At what strain along [111] under uniaxial stress does LaOs4As12 (Im-3) reach a density of 9.37 g/cm³, within 0.01 g/cm³? I worked it out with PET-OMat-S calculations in UPET. Keep in mind that I can only compute at -2.4, -1.6, -0.8 and 0 %.

At 0 % the first calculation gives 9.26 g/cm³.
The result so far is too low, and stretching a crystal usually lowers its density. That points to -0.8 %, and the run there gave 9.30 g/cm³.
The straight line through the last two results hits the target around -2.20 %. The closest setting is -2.4 %, and that gives 9.37 g/cm³.
That meets the target within the tolerance, after three runs.